**Control of the minimum direct gap of ZrO2 (fluorite) by pressure**

This search seeks the pressure at which the minimum direct gap of ZrO2 (fluorite) equals 6.164 eV within 0.010 eV, computed with PBE0 in Quantum ESPRESSO. Geometries come from an earlier relaxation with PBE. Calculations are available only at 0, 3, 6 and 9 GPa.

The first run, at 0 GPa, gives 6.141 eV.

The first run, at an extreme setting, gave a value too low, so only settings on one side remain. 6 GPa is next and gives 6.242 eV.

The target lies between the results at 0 GPa and 6 GPa, so 3 GPa is tried next. It gives 6.192 eV.

Settings 0 GPa and 3 GPa are neighbours whose results enclose the target of 6.164 eV. Neither is within tolerance, so no setting qualifies. The closest result, 6.141 eV, comes from 0 GPa. A linear estimate places the target at about 1.4 GPa.